The Young's modulus of crystals that contain palladium: a screening for a target value

Out of 8 crystals that contain palladium, one is sought whose Young's modulus equals 39.65 GPa within 5.00 GPa. The Young's modulus is computed candidate by candidate with PET-MAD-S 1.6+D3(BJ) in UPET 0.3.1.

For each candidate, earlier calculations provide the formation energy. They are summarised below.

```
candidate            formation energy (eV/atom)
LiHfAlPd (F-43m)                         -0.600
PdPt3S8 (R-3m)                           -0.489
Rb4PdPtC4 (C2/m)                         -0.113
LiZrAlPd (F-43m)                         -0.638
Ti2PdPtSiGe (P-4m2)                      -0.825
LiTiAlPd (F-43m)                         -0.578
PdPtTe4 (P2_1/c)                         -0.280
Ti2PdPtSiGe (Pmm2)                       -0.817
```

In crystals that contain palladium, the Young's modulus and the formation energy have mostly varied in opposite directions in earlier results. The search relies on this tendency when choosing candidates. For the first candidate, Ti2PdPtSiGe (P-4m2), the Young's modulus is 170.30 GPa. Since the result is too high, a candidate with a higher formation energy is chosen. Rb4PdPtC4 has a formation energy of -0.113 eV/atom and gives 44.33 GPa. This crystal is therefore the one sought, and the search ends.